The task is to locate the thickness of a film with (11-20) faces at which AlBN2 (P3m1) reaches a surface energy of 1.14 J/m², with a tolerance of 0.04 J/m². Calculations were done with PBEsol in GPAW. Only the following settings can be checked: 4.3, 7.1, 10 and 12.8 Å.

A first calculation at 12.8 Å returns 0.72 J/m².

The first run used the setting at one end of the range, and its value came out too low. Only settings on one side remain, so 7.1 Å is next. It gives 1.14 J/m².

Since this is within tolerance, the search ends after two runs.